A bulk modulus of 70.8 GPa, within 5.0 GPa, is sought among 11 crystals with the rock-salt structure. Candidates are calculated one after another with MACE-MPA-0 in MACE.

Earlier calculations provide the volume per atom of all candidates. They are collected in the table below.

\begin{tabular}{lr}
\hline
candidate & volume per atom (Å³) \\
\hline
TiB & 11.4 \\
InTe & 31.2 \\
CdO & 13.6 \\
TiAs & 16.9 \\
YN & 14.8 \\
CdSe & 23.7 \\
GeS & 20.3 \\
AlTe & 25.4 \\
GaTe & 26.0 \\
NaCl & 23.3 \\
ZrS & 17.9 \\
\hline
\end{tabular}

Earlier results for crystals with the rock-salt structure suggest a rule. A larger volume per atom mostly comes with a lower bulk modulus. Candidates were chosen with this in mind.

The search starts with CdO. The result is 122.9 GPa. The value is too high. The search moves to a larger volume per atom. GeS, with 20.3 Å³, gives 71.0 GPa. This crystal is therefore the one sought.